# Search over share of Te replaced by S for a target mean nearest-neighbour distance in Bi2Te3 (single layer)

The task is to find the share of Te replaced by S at which the mean nearest-neighbour distance of Bi2Te3 (single layer) reaches 2.82 Å, within 0.01 Å, using PBEsol calculations in SIESTA. Runs are possible at 0, 16.7, 50, 83.3 and 100 % only, so the answer has to be one of these settings.

At 16.7 %, the first run yields 3.00 Å. This is too high, and one run does not show which way to go, so a second run is made at 50 %. It gives 2.87 Å. The last step went the right way but not far enough, so the next run is at 100 %, further on. It gives 2.79 Å. A straight line through the last two runs reaches the target at about 81 %. The nearest available setting is 83.3 %, which gives 2.82 Å. This is within the tolerance, and the search ends after four runs.